Controlling the electron–phonon coupling constant of ZrN (rock salt) through the pressure

To determine the pressure at which ZrN (rock salt) attains an electron–phonon coupling constant of 0.75, within 0.01, a series of r2SCAN calculations was carried out in the unnamed plane-wave code. Only the settings 0, 4, 8 and 16 GPa can be examined, as the runs are restricted to these values.

The value obtained at 0 GPa, the starting point, is 0.85. With the first run placed at one end of the range of settings and its result too high, the remaining candidates all lay on one side, and the following run, at 8 GPa, gave 0.79.

The straight line connecting the two latest results crosses the target at about 13.3 GPa, and the nearest available choice, 16 GPa, gives 0.75. That result falls within the tolerance, which brought the search to an end.